Density of states near the Fermi level of crystals that contain lanthanum: selection of a candidate

The density of states near the Fermi level of 11 crystals that contain lanthanum is calculated one candidate after another with AM05 in VASP, until one is within 0.03 states/eV per atom of 0.55 states/eV per atom. The crystal structures had been relaxed with PBE before these calculations.

The following table gives the known mean atomic mass of every candidate.

| candidate | structure | mean atomic mass (u) |
|---|---|---|
| LiLa2NiSb4 | P-4m2 | 103.8 |
| La3Ti3Al2C2 | P4mm | 63.8 |
| LaAu2Si2 | I4/mmm | 117.8 |
| CaLaSn2O6 | R32 | 51.2 |
| La2MoSbSe2 | P-4m2 | 108.9 |
| LaMnTlMoO6 | F-43m | 59.0 |
| La2GaNiSb4 | P-4m2 | 111.7 |
| BaLaSn2O6 | R32 | 61.0 |
| LaSn2PbO6 | R32 | 68.0 |
| LaInSb | I4_1md | 125.2 |
| LaInPb | I4_1md | 153.6 |

Among crystals that contain lanthanum, a higher mean atomic mass has mostly gone together with a higher density of states near the Fermi level in earlier results, and the choice was made accordingly. The first calculation is for LaInPb and gives 0.63 states/eV per atom. Too high a value calls for a lower mean atomic mass. The next candidate, LaAu2Si2 with 117.8 u, gives 0.28 states/eV per atom. Since the value is too low, the next candidate should have a higher mean atomic mass. LaInSb (125.2 u) is chosen and gives 0.44 states/eV per atom. Based on the results and the rule used to guide the search, the crystal sought should have a mean atomic mass between 125.2 u and 153.6 u. None of the remaining candidates falls within these limits, so the search was stopped. The nearest value came from LaInPb (0.63 states/eV per atom).